Which of 8 crystals that contain strontium has an effective electron mass of 0.420 mₑ, within 0.005 mₑ? The effective electron mass is calculated with PBE+D3(BJ) in Quantum ESPRESSO, one candidate at a time. Values of the minimum direct gap, taken from earlier calculations, are listed for all candidates.

| candidate | minimum direct gap (eV) |
|---|---|
| SrH4O3 (Pmc2_1) | 4.54 |
| Na4SrS2F2 (P4/mmm) | 1.81 |
| Rb4SrSe2F2 (P4/mmm) | 1.20 |
| SrCdAsI (Pmm2) | 1.31 |
| SrLi4Se2F2 (P4/mmm) | 1.61 |
| K4SrSe2F2 (P4/mmm) | 1.31 |
| Na4SrSe2F2 (P4/mmm) | 1.55 |
| Na4SrTe2F2 (P4/mmm) | 0.84 |

For crystals that contain strontium, earlier results link a larger minimum direct gap to a larger effective electron mass in most cases. The choice follows this rule.

Starting with Rb4SrSe2F2 gives an effective electron mass of 0.398 mₑ.

The value falls short of the target, so the next candidate has a larger minimum direct gap. Na4SrSe2F2, at 1.55 eV, gives 0.419 mₑ.

This meets the target within the tolerance, so the search ends here with this crystal.